Crystals that contain zirconium screened for a wanted band gap

The aim was to find, among 10 crystals that contain zirconium, a crystal with a band gap of 4.0 eV within 0.2 eV. Calculations used PBE in ABINIT, one candidate after another. The crystal structures had been relaxed beforehand with LDA. For each candidate, the table gives the known mean atomic mass.

| candidate | structure | mean atomic mass (u) |
|---|---|---|
| ZrTaSi4 | Pmma | 64 |
| ZrO2 | P4_2/nmc | 41 |
| ZrTiW2Si4 | Pmm2 | 77 |
| ZrHfO4 | Pc | 56 |
| Sr2ZrRuO6 | P4/mbm | 46 |
| ZrWSiN | R3m | 79 |
| ZrSi7C8 | P3m1 | 24 |
| ZrO2 | P2_1/c | 41 |
| ZrTiTa2Si4 | Pmm2 | 77 |
| Zr5SiN8 | I-4 | 43 |

Among crystals that contain zirconium, a higher mean atomic mass mostly goes with a smaller band gap, according to earlier results. This trend guided the search.

1. We began with ZrTiTa2Si4, which gives 0.0 eV.
2. The value is too low. The next candidate, ZrO2 (P4_2/nmc), has a lower mean atomic mass of 41 u and gives 4.0 eV.

It is therefore the crystal we were looking for. The search took two runs.